We want the pressure at which TiCl2 (CdI2 type) has a lattice parameter c of 6.1045 Å, give or take 0.0080 Å, and find it with PBE+D3(BJ) in the unnamed code. The set of possible runs is fixed: 0, 0.5, 1 and 1.5 GPa.

Starting at 1 GPa, the result is 6.1473 Å.

So far the result is too high, and we know that pressure usually shortens the lattice parameters. That points to 1.5 GPa as the next setting. It gives 6.1045 Å. That is within the tolerance, and the search is complete.